This search looks for a crystal with an ionisation energy of 6.51 eV, within 0.10 eV, among 12 films with (010) faces. Each candidate is calculated separately with rSCAN as implemented in VASP. Geometries were taken from a prior relaxation with PBEsol. For each candidate, the band gap from earlier calculations is given in the following table.

| candidate | crystal structure | film | band gap (eV) |
|---|---|---|---|
| HfO2(010) | P2_1/c | 10.3 Å | 2.19 |
| RbC2N3(010) | Pbcm | 9.8 Å | 4.86 |
| Bi2O3(010) | P2_1/c | 8.1 Å | 2.75 |
| TiO2(010) | Pbca | 13.8 Å | 2.67 |
| Si2GeN4(010) | P2_1/m | 7.4 Å | 1.29 |
| AgBi2S3Br(010) | P2_1/m | 10.0 Å | 1.35 |
| Ge4SnTe3Se2(010) | Cm | 8.2 Å | 0.74 |
| Ge5Te3S2(010) | Cm | 8.0 Å | 0.88 |
| Na2SO4(010) | Fddd | 4.9 Å | 5.29 |
| Sc2AlIn3N6(010) | – | 10 Å, N at the surface | 0.64 |
| CsInTe3(010) | P2_1/c | 19.9 Å | 1.38 |
| HgPb3Te3Se(010) | Amm2 | 12.1 Å | 1.14 |

For films with (010) faces, earlier results indicate that the ionisation energy is mostly higher where the band gap is larger. This trend is used to select the next candidate. CsInTe3(010) is calculated first. Its ionisation energy is 4.50 eV. This is below the target, so a crystal with a larger band gap is taken next: RbC2N3(010), with a band gap of 4.86 eV. It gives 6.49 eV. With this result the target of 6.51 eV is met within the tolerance, and the search among the crystals ends here.